Using PBEsol in the unnamed code, we calculate the shortest interatomic distance of CdS (zinc blende) at several values of the uniaxial strain along z until it reaches 2.504 Å, within 0.002 Å. Here the available settings are -3, -2.5, -2, -1.5, -1, -0.5, 0, +0.5, +1, +1.5, +2, +2.5 and +3 %, and results exist for no others.

The first run, at 0 %, gives 2.522 Å. The result up to now is too high. It is known that stretching a crystal usually moves its atoms apart, so the setting should be changed in that sense, and we therefore try -1 %, obtaining 2.514 Å. Since the last step helped without reaching the target, we continue in the same direction to -2 %. The result is 2.505 Å. This is within the tolerance, so the search ends here after three runs.